Selecting from crystals that contain lead by band gap

Which of 12 crystals that contain lead has a band gap of 1.974 eV, to within 0.100 eV? Each candidate is calculated in turn with PBE in GPAW. The geometries come from an earlier relaxation with PBEsol.

The table below gives the known mean atomic mass of every candidate.

<table>
<tr><th>candidate</th><th>mean atomic mass (u)</th></tr>
<tr><td>Sc2SnPbO6 (R3)</td><td>51.2</td></tr>
<tr><td>BaZrPb2O7 (Imma)</td><td>68.6</td></tr>
<tr><td>Hf2SnPb3O9 (P4mm)</td><td>82.8</td></tr>
<tr><td>SiPbO4 (I-4)</td><td>49.9</td></tr>
<tr><td>PtPb2 (I4/mcm)</td><td>203.2</td></tr>
<tr><td>HfRuPb2O6 (I4/m)</td><td>79.0</td></tr>
<tr><td>Li8PbO6 (R-3)</td><td>23.9</td></tr>
<tr><td>ZrTiPb2O6 (R3m)</td><td>64.9</td></tr>
<tr><td>Si2Ge3Pb (I-4m2)</td><td>80.2</td></tr>
<tr><td>TiMnZnPb (Pmm2)</td><td>93.8</td></tr>
<tr><td>Ba3Sn4PbO12 (Pmm2)</td><td>64.3</td></tr>
<tr><td>SrTi2PbO6 (I-42m)</td><td>48.7</td></tr>
</table>

Earlier results for crystals that contain lead show that those with a higher mean atomic mass mostly have a smaller band gap, which guides the choice of candidate.

First, Si2Ge3Pb is calculated: 0.000 eV.

This is too low, so a crystal with a lower mean atomic mass is tried next: Li8PbO6, whose mean atomic mass is 23.9 u. It gives 2.632 eV.

The last two results, joined by a straight line, reach the target at a mean atomic mass of approximately 38.0 u. The next candidate is therefore SrTi2PbO6 (48.7 u), giving 1.904 eV.

With this result the crystal sought has been found, and the search ends.